We searched 11 crystals that contain tungsten for one with a density of 7.6 g/cm³, within 0.1 g/cm³. Each candidate was calculated in turn with GFN1-xTB in tblite. For each candidate, the table gives the known mean atomic mass.

\begin{tabular}{lrr}
\hline
candidate & structure & mean atomic mass (u) \\
\hline
NbW6 & Fmmm & 170.8 \\
W3MoS8 & P-6m2 & 75.3 \\
W3MoS8 & Imm2 & 75.3 \\
W4TeS7 & Cm & 90.6 \\
WMoSe2S2 & Pm & 83.6 \\
Ti5WC3 & Cm & 51.0 \\
W3MoSe4S4 & Cm & 91.0 \\
W2MoS6 & Cm & 72.9 \\
VWMo2S8 & Pmm2 & 56.9 \\
WMoSe4 & P-3m1 & 99.3 \\
WMoSeS3 & P3m1 & 75.8 \\
\hline
\end{tabular}

We guided the choice by a trend seen in earlier results for crystals that contain tungsten. Those with a higher mean atomic mass mostly show a higher density. We began with W4TeS7, which gives 8.6 g/cm³. The result exceeds the target. WMoSe2S2, with its lower mean atomic mass of 83.6 u, gives 7.6 g/cm³. It is therefore the crystal we were looking for. The search took two runs.